Selection of crystals of space group Pm that contain sulfur by formation energy

Which of 10 crystals of space group Pm that contain sulfur has a formation energy of −0.694 eV/atom, within 0.030 eV/atom? The formation energy is calculated for one candidate at a time with PET-MAD-S 1.6+D3(BJ) in UPET.

Earlier calculations provide the mean nearest-neighbour distance for every candidate, as shown below.

| candidate | mean nearest-neighbour distance (Å) |
|---|---|
| Mo4TeSe2S5 | 2.4499 |
| Bi3SbTe3S3 | 2.8846 |
| MgZn2CdS4 | 2.3599 |
| Mo4Te2SeS5 | 2.4628 |
| Al8Te3Se3S2 | 2.4415 |
| Mo4TeSeS6 | 2.4403 |
| In2Bi2Te3S3 | 2.7474 |
| Mg3CdSe2S2 | 2.4905 |
| Cd3HgSeS3 | 2.5472 |
| ZnPb3SeS3 | 2.5469 |

For crystals of space group Pm that contain sulfur, earlier results indicate that the formation energy mostly rises with the mean nearest-neighbour distance: a larger mean nearest-neighbour distance usually means a higher formation energy. This informs the selection.

Bi3SbTe3S3 is taken first and gives −0.357 eV/atom.

Too high, so the search turns to a smaller mean nearest-neighbour distance, choosing In2Bi2Te3S3 (2.7474 Å), which gives −0.471 eV/atom.

A straight line through the last two results puts the target at a mean nearest-neighbour distance of about 2.4790 Å. Of those left, Mg3CdSe2S2 comes nearest (2.4905 Å) and gives −1.391 eV/atom.

To raise the result, Cd3HgSeS3, with a larger mean nearest-neighbour distance of 2.5472 Å, is calculated next: −0.677 eV/atom.

It is thus the crystal sought, found after four runs.